### On the biaxial strain in the (001) plane needed for a given in-plane stress in Mg2ZnCdO4 (Pm)

The question here is the biaxial strain in the (001) plane at which Mg2ZnCdO4 (Pm) attains an in-plane stress of -1.69 GPa, within 0.20 GPa, and it is answered by calculations with MACE-MPA-0 in MACE 0.3.16. Runs could be performed at -1.6, -0.8, +0.8 and +1.6 % and at no other settings.

The first run, at +1.6 %, gives 2.24 GPa. Here the value was too high, and more stretching needs more tensile stress. The next setting chosen on that basis was +0.8 %, giving 1.12 GPa. Further along, at -0.8 %, the value becomes -1.15 GPa, the previous step having been too short. Going further in the same direction, a run at -1.6 % gives -2.33 GPa. In the end, none of the available settings is suitable. The target of -1.69 GPa sits between the results of -1.6 % and -0.8 %, neither of which is close enough. The best available is -0.8 %, at -1.15 GPa, while linear interpolation points to about -1.17 %.

All of the runs just described appear in the table below, arranged in the order they were performed.

| strain (%) | in-plane stress (GPa) |
|---|---|
| 1.6 | 2.24 |
| 0.8 | 1.12 |
| -0.8 | -1.15 |
| -1.6 | -2.33 |